For NbC (rock salt), what share of Nb replaced by V gives a lattice parameter b of 3.022 Å within 0.010 Å? Calculations with PET-MAD-S 1.6, done in UPET, will tell us. The available settings are 0, 33.3, 66.7 and 100 %. Any answer therefore has to be one of these values.

We begin at 100 % and obtain 2.931 Å. With the starting setting at one extreme and its result too low, the remaining options all lay in one direction. Following that direction, 33.3 % was run next and gave 3.094 Å. A linear estimate from the last two runs puts the target at roughly 63 %. The nearest setting available is 66.7 %, and the run there yields 3.016 Å. The value is within the tolerance, which completes the search after three runs.